**Tuning CsSnI2Cl (Pmmm) to a wanted density by varying the biaxial strain in the (001) plane**

At what biaxial strain in the (001) plane does CsSnI2Cl (Pmmm) reach a density of 4.41 g/cm³, to within 0.01 g/cm³? Calculations with PBEsol in VASP can settle this. The settings available are -0.5, 0, +0.5 and +1 %. No other values can be run.

The run at +1 % is the starting point, and it yields 4.36 g/cm³. At this point the result is too low. The physics helps here: stretching a crystal usually lowers its density. So +0.5 % is the sensible next step, and it returns 4.38 g/cm³. The direction was right, but the change was too small. Going further, to 0 %, gives 4.41 g/cm³. That meets the target within the tolerance, and the search ends here.